### Looking for the strain along [010] under uniaxial stress that gives PtGe (Pnma) the wanted density

Looking for the strain along [010] under uniaxial stress that puts the density of PtGe (Pnma) at 13.808 g/cm³ to within 0.006 g/cm³, using PET-OMAD-S calculations in UPET. The available settings are limited to -2, -1, 0, +1 and +2 %, and the answer must be sought among these.

Starting point 0 %, result 13.773 g/cm³. The value so far is too low. Since stretching a crystal usually lowers its density, the next run uses −2 %, which gives 13.834 g/cm³. A straight line through the last two runs hits the target at about −1.1 %. The nearest available setting is −1 %, which gives 13.805 g/cm³. That is within the tolerance, so the search stops here after three runs.

To keep track, the runs just described are listed here in the order they were made.

| strain (%) | density (g/cm³) |
|---|---|
| 0 | 13.773 |
| −2 | 13.834 |
| −1 | 13.805 |